A target ionisation energy: choosing among films that contain zinc

Which of 13 films that contain zinc has an ionisation energy of 6.31 eV, within 0.09 eV? We calculate the ionisation energy for one candidate at a time, with LDA in GPAW 26.7.0. The crystal structures were relaxed beforehand with another method, PBEsol. From earlier calculations we already know the band gap for each candidate:

```
candidate,crystal structure,film,band gap (eV)
CdZnS2(11-20),P3m1,7.9 Å,2.02
RbKZn2P2(11-20),–,"8 Å, Rb at the surface",1.08
ZnCdSe2(11-20),P3m1,8.3 Å,1.70
KNaZn2P2(11-20),–,"8 Å, Na at the surface",1.35
ZnTe(11-20),wurtzite,10.7 Å,1.84
Zn2TeSe(11-20),P3m1,6.2 Å,2.09
ZnCdTe2(11-20),R3m,6.6 Å,1.60
BaZnAsF(100),P4/nmm,4.2 Å,0.95
KZnP(11-20),–,"8 Å, K at the surface",1.23
Zn3SeS2(11-20),P3m1,3.9 Å,2.59
Zn3Se2S(100),Cmc2_1,5.9 Å,2.36
Zn2SeO(110),–,"8 Å, O at the surface",0.46
MgZnO2(11-20),P3m1,6.5 Å,2.20
```

For films that contain zinc, earlier results suggest that the ionisation energy is mostly higher when the band gap is larger. We let this guide the search.

First comes MgZnO2(11-20): 6.21 eV.

The result is below the target, so we move to a larger band gap. The crystal Zn3Se2S(100), at 2.36 eV, gives 6.29 eV.

This crystal meets the target within the tolerance, and the search ends after two runs.